## Adjusting strain along a shortest lattice vector under uniaxial stress to reach a target band gap in B2PN (single layer)

For B2PN (single layer), the strain along a shortest lattice vector under uniaxial stress is sought at which the band gap equals 1.95 eV to within 0.02 eV. The band gap is calculated with PBE using CP2K. Only the settings -1.6, -0.8, 0, +0.8 and +1.6 % were available for the calculations.

The initial run at 0 % returned 1.83 eV.

The value falls short of the target, and one run alone does not indicate the direction. A second run at +0.8 % gave 1.95 eV.

The result agrees with the target of 1.95 eV within the tolerance, so no further runs are needed. The search took two runs.